The question is at which pressure the lattice parameter a of In3Au2Pd (R3m) reaches 4.510 Å, within 0.007 Å. I answered it with PET-OMat-S calculations in UPET. Runs are restricted to the following settings: 0, 2, 4 and 8 GPa.

Starting at 2 GPa, the result is 4.543 Å. So far the value is too high. The next setting follows from the fact that pressure usually shortens the lattice parameters, which points to 4 GPa. Its result is 4.508 Å. That is within the tolerance, so the search stops here.